### A search through films that contain scandium for a given band gap

There are 10 films that contain scandium to choose from. We look for one with a band gap of 1.578 eV, within 0.100 eV. The band gap is calculated with r2SCAN in the unnamed plane-wave code, one candidate at a time.

For each candidate, the mean nearest-neighbour distance is already known from previous calculations. The table collects them.

| candidate | crystal structure | film | mean nearest-neighbour distance (Å) |
|---|---|---|---|
| YScSb(100) | P4/nmm | 10.7 Å | 3.06 |
| ScIn3C3(11-20) | P-6m2 | 3.8 Å | 2.19 |
| Sc2TeS2(010) | Immm | 12.6 Å | 2.59 |
| Sc2PtIr(110) | P4/mmm | 4.5 Å | 2.66 |
| Sc5GeTe4(100) | I4/m | 18.2 Å | 2.76 |
| CuScO2(11-20) | – | 10 Å, Sc at the surface | 1.87 |
| Y2ScGaN4(11-20) | R3m | 6.6 Å | 2.07 |
| Sc6As2S(010) | C2/m | 7.4 Å | 2.60 |
| ScAlIn2N4(010) | Cm | 6.8 Å | 1.95 |
| Sc2O3(11-20) | P-3m1 | 10.1 Å | 2.02 |

Among films that contain scandium, a larger mean nearest-neighbour distance mostly goes with a smaller band gap. This is known from earlier results. It guides the choice of candidates.

The first candidate is Sc5GeTe4(100). Its band gap comes out as 0.000 eV.

Too low. We move to a smaller mean nearest-neighbour distance and choose ScIn3C3(11-20) (2.19 Å). The result is 0.000 eV.

The last result is too low. We therefore try CuScO2(11-20), whose mean nearest-neighbour distance of 1.87 Å is smaller. This gives 2.600 eV.

Draw a straight line through the last two points. It meets the target at a mean nearest-neighbour distance of about 2.00 Å. We take Sc2O3(11-20), with 2.02 Å, which gives 3.531 eV.

With Sc2O3(11-20), the result moved in the wrong direction. The rule of thumb failed here. Other factors besides the mean nearest-neighbour distance must matter. The search goes on. We are above the target. Next is Y2ScGaN4(11-20), with a larger mean nearest-neighbour distance of 2.07 Å. Its result is 1.584 eV.

This crystal meets the tolerance. The search ends after five runs.